## Finding the biaxial strain in the (001) plane that gives InP (zinc blende) the wanted minimum direct gap

At which biaxial strain in the (001) plane does the minimum direct gap of InP (zinc blende) reach 2.41 eV, within 0.01 eV? To answer this, we ran r2SCAN0 calculations in VASP 6.6.1. For the structures, we relied on a prior relaxation with PBEsol. We only have calculations at -1.2, 0, +1.2 and +2.4 %, so those are the settings to choose from.

The search begins at 0 %, with a result of 2.38 eV. The target is higher than that, but one point isn't enough to know which way to go. A run at +1.2 % gives 2.23 eV. Wrong direction. A run on the other side, at -1.2 %, comes out at 2.41 eV. That is within the tolerance, so the search stops here.